Using rVV10 in VASP, the band gap is calculated for candidates from a set of 14 crystals that contain oxygen, one after another, until one reaches 1.75 eV within 0.20 eV. All structures had first been relaxed using r2SCAN, and these calculations start from the relaxed geometries.

Each candidate's mean atomic mass is known beforehand and appears in the following table.

| candidate | structure | mean atomic mass (u) |
|---|---|---|
| ZrO2 | P4_2/mnm | 41.1 |
| Ba2IrO4 | I4/mmm | 75.8 |
| BaSn2PbO6 | P4/mmm | 67.8 |
| ZrNbPb2O6 | P4/mmm | 69.5 |
| Sr2NbSnO6 | P4/mmm | 48.3 |
| HfTiO4 | P2_12_12 | 48.4 |
| MoO2 | P4_2/mnm | 42.6 |
| Ba2SrV3O9 | P-3m1 | 43.9 |
| LaScAl2O6 | P-3m1 | 33.4 |
| SbO2 | P4_2/mnm | 51.3 |
| K3NaSe2O8 | P-3m1 | 30.4 |
| Li7SbO6 | R3 | 19.0 |
| Ba2BiSbO6 | C2/m | 70.1 |
| Sr2TiSnO6 | P4/mmm | 43.8 |

Earlier results for crystals that contain oxygen indicate that the mean atomic mass and the band gap mostly move in opposite directions. Candidates with a higher mean atomic mass are therefore expected to have a smaller band gap.

For the first candidate, Sr2TiSnO6, the calculated band gap is 2.87 eV. The value exceeds the target. The next choice is HfTiO4, which has a higher mean atomic mass of 48.4 u, and the calculation gives 2.69 eV. From the last two results, a linear estimate puts the target at a mean atomic mass of about 72.4 u. The best match among the remaining candidates is Ba2BiSbO6, with 70.1 u. It gives 1.85 eV. This is close enough to the target of 1.75 eV, and the search among the crystals ends here.